### Search over the biaxial strain in the (010) plane for a target volume per atom of PdPtSi2 (Cc)

We searched for the biaxial strain in the (010) plane that brought the volume per atom of PdPtSi2 (Cc) to 15.692 Å³, within 0.020 Å³, using PBE calculations performed with VASP. The grid of settings comprised 0, +1, +2 and +3 % only.

A first calculation was made at 0 % and gave 15.200 Å³.
The run so far had given a value that was too low. The next setting, +1 %, was taken on the side indicated because stretching a crystal usually gives it more volume. It yielded 15.360 Å³.
A linear estimate from the last two runs placed the target near +3.1 %, so the next run was made at +3 %, the closest available setting. It gave 15.688 Å³.
This lay close enough to the target of 15.692 Å³, and the search stopped after three runs.